## NaS (P6_3/mmc): tuning the mean nearest-neighbour distance through the biaxial strain in the (0001) plane

Calculations with PBEsol in VASP are used to find a biaxial strain in the (0001) plane for NaS (P6_3/mmc). At that setting, the mean nearest-neighbour distance should equal 2.523 Å within 0.002 Å. Calculations are available only at the following settings: 0, +1, +2 and +3 %.

The search starts at 0 %, which gives 2.512 Å. The current value is too low. We recall that stretching a crystal usually moves its atoms apart. This points to +1 % as the next setting, and the calculation gives 2.522 Å. The result is close enough to 2.523 Å. The search is complete after two runs.